### Volume per atom of Zr2HfN3 (Cmcm) tuned by biaxial strain in the (001) plane

Aim of this series: the biaxial strain in the (001) plane giving Zr2HfN3 (Cmcm) a volume per atom of 11.46 Å³ within 0.03 Å³, found from runs with PET-OMAD-S in UPET 0.3.1. Settings available for the runs: -3, -2, -1 and 0 %. Nothing in between could be run.

Started at 0 %. Result: 11.64 Å³.
Since the value was too high and stretching a crystal usually gives it more volume, the setting was moved to −1 %. That run gave 11.45 Å³.
The result lay within the tolerance, so the search stopped there.
Interpolated between runs: exactly 11.46 Å³ at about −0.95 %.